The question addressed here is what strain along [0001] under uniaxial stress gives Hf4Ti3N7 (R-3m) a mean nearest-neighbour distance of 2.2035 Å, allowing a deviation of 0.0008 Å. It is answered by calculations with r2SCAN in the unnamed plane-wave code. Only the following settings can be computed: 0, +1.5, +3 and +4.5 %.

Starting at 0 %, the calculation returns 2.1934 Å. So far the value is too low. It is known that stretching a crystal usually moves its atoms apart. The search therefore continues with +3 %, and the result is 2.2036 Å.

The run at +3 %, giving 2.2036 Å, lies within the tolerance, which ends the search after two runs. If the results are interpolated, the exact value of 2.2035 Å is expected at about +2.97 %.